### Band gap as a selection criterion for crystals that contain fluorine

Which of 8 crystals that contain fluorine has a band gap of 1.34 eV, within 0.10 eV? The band gap is calculated for one candidate at a time with LDA in VASP. Before these calculations, the structures were relaxed with PBE+D3(BJ).

The following table gives the known mean atomic mass of every candidate.

| candidate | structure | mean atomic mass (u) |
|---|---|---|
| ZrHfF8 | P2 | 42.2 |
| BaBiS2F | P4/nmm | 85.9 |
| CdHgH3F | Amm2 | 55.8 |
| SbI3Cl3F5 | P1 | 58.7 |
| SbI3Cl2F6 | P-1 | 57.3 |
| SrBiS2F | P4/nmm | 75.9 |
| CaGeF4 | P4/nmm | 31.4 |
| CuHClF | R3m | 29.8 |

The choice is guided by earlier results for crystals that contain fluorine, in which a higher mean atomic mass is mostly accompanied by a smaller band gap. The first candidate is BaBiS2F, with a band gap of 0.77 eV. The value lies below the target, so SbI3Cl3F5, whose mean atomic mass of 58.7 u is lower, is calculated next, giving 1.28 eV. As the value meets the target of 1.34 eV within the tolerance, the search ends with this crystal.